## Crystals of four elements screened for a target elastic constant C13

Which of 14 crystals of four elements has an elastic constant C13 of 97.7 GPa, within 4.0 GPa? We calculate the elastic constant C13 for one candidate at a time. Each run uses MACE-MPA-0+D3(BJ) in MACE. Previous calculations provide the formation energy for all candidates. They are listed in the following table.

| candidate | structure | formation energy (eV/atom) |
|---|---|---|
| AgBiSbI | R3m | −0.1968 |
| Y2Sc2InN5 | I4mm | −1.5011 |
| Hf2TiNbO8 | I-42m | −3.3153 |
| Al3In2As3P2 | R3m | −0.3237 |
| KLaAu4O8 | I-4 | −1.1330 |
| Hg2GeSnP4 | I-4 | 0.0525 |
| GaIn3As2P2 | P-4m2 | −0.2112 |
| ScAlIn2O6 | R3 | −2.6054 |
| Zr3Hf4TiS16 | P-3m1 | −1.6300 |
| Al4GaInN6 | P3m1 | −1.0965 |
| Ca3Ag3As2P | P-62m | −0.8099 |
| La2AlGaO6 | R-3 | −3.2624 |
| ZrHfGe2O8 | I-4m2 | −2.7760 |
| GePbAsP | R3m | 0.1411 |

We know something about crystals of four elements from earlier results. When their formation energy rises, their elastic constant C13 mostly falls. So a candidate with a higher formation energy likely has a lower elastic constant C13.

We start with GaIn3As2P2. The result is 56.3 GPa.

The result is below the target. The next candidate should have a lower formation energy. We take Y2Sc2InN5, whose formation energy is −1.5011 eV/atom. It gives 100.0 GPa.

This crystal meets the tolerance. The search ends after two runs.